To identify the strain along [001] under uniaxial stress giving a volume per atom of 23.744 Å³ (tolerance 0.020 Å³) for YZrHf2 (Pmm2), we performed PBEsol calculations in the unnamed code at several settings. Runs are available at 0, +1.2, +2.4 and +3.6 % and at no other settings.

The first run, at 0 %, gives 23.587 Å³. Given that stretching a crystal usually gives it more volume, and that the value found so far is too low, the search continues at +1.2 %. The result there is 23.738 Å³. This lies within the tolerance, and the search ends here.